Finding a target volume per atom among crystals that contain fluorine

Which of 10 crystals that contain fluorine has a volume per atom of 30.53 Å³, within 0.60 Å³? The volume per atom is calculated with PET-MAD-S 1.6 in UPET 0.3.1, one candidate at a time.

Each candidate's mean atomic mass is known beforehand:

| candidate | mean atomic mass (u) |
|---|---|
| Cs2NaAgF6 (Fm-3m) | 51.1 |
| BaSrZn2N2F2 (P2_1/m) | 52.7 |
| K2Na3F5 (I4/mmm) | 24.2 |
| Na3ScI4F2 (I4/mmm) | 66.0 |
| AgSnF6 (P-1) | 42.6 |
| ScInAg2F6 (Fm-3m) | 49.0 |
| LaTeF (P4/nmm) | 95.2 |
| CsBrF6 (R-3) | 40.9 |
| NaSnBr2F (P4/mmm) | 64.1 |
| BaCdCl2F2 (R-3m) | 59.8 |

Earlier results for crystals that contain fluorine show that those with a higher mean atomic mass mostly have a larger volume per atom. This guides the choice of the next candidate. We start with CsBrF6. Its volume per atom comes out as 17.77 Å³. Too low, so a higher mean atomic mass is wanted next. Na3ScI4F2, with 66.0 u, gives 43.46 Å³. From the last two results, a straight line meets the target at a mean atomic mass of roughly 53.4 u. Among those left, BaSrZn2N2F2 is nearest with 52.7 u, and its result is 15.20 Å³. The linear estimate from the last two results is a mean atomic mass of about 59.9 u. The closest remaining candidate is BaCdCl2F2 (59.8 u). It gives 22.59 Å³. A linear estimate through the last two points gives a mean atomic mass of about 67.4 u. The remaining crystal closest to that is NaSnBr2F, at 64.1 u. It comes out at 30.60 Å³. That matches the target 30.53 Å³ within the tolerance, and the search ends after five runs.